A screen of crystals of three elements for a chosen Debye temperature

The task was to find a crystal with a Debye temperature of 309.88 K, within 10.00 K, among 12 crystals of three elements. Calculations used MACE-MPA-0 in MACE 0.3.16, one crystal after another. The table shows the mean nearest-neighbour distance of the candidates, as found in earlier calculations.

```
candidate,structure,mean nearest-neighbour distance (Å)
ScIn2N3,Cc,2.131
MnFePt6,P4/mmm,2.763
NbSiC2,P-4m2,1.941
Ta2NbC3,P-3m1,2.233
Zn2CdO3,P3m1,2.044
TaW5Mo2,Pm,2.735
Pd5Pt3Ge8,Pm,2.517
Ga4AsP3,P-43m,2.402
ZrTiW12,Cmmm,2.745
Ti2Nb3N5,R-3m,2.156
Fe2NiIr,P3m1,2.582
RbGaTe2,P6_3/mmc,3.077
```

Among crystals of three elements, a larger mean nearest-neighbour distance had mostly gone with a lower Debye temperature in earlier results. We used this to choose.

1. First came ZrTiW12. Its Debye temperature was 341.05 K.
2. Above the target. A crystal with a larger mean nearest-neighbour distance was needed. We took MnFePt6 (2.763 Å), which gave 307.31 K.

This crystal met the target of 309.88 K. The search ended.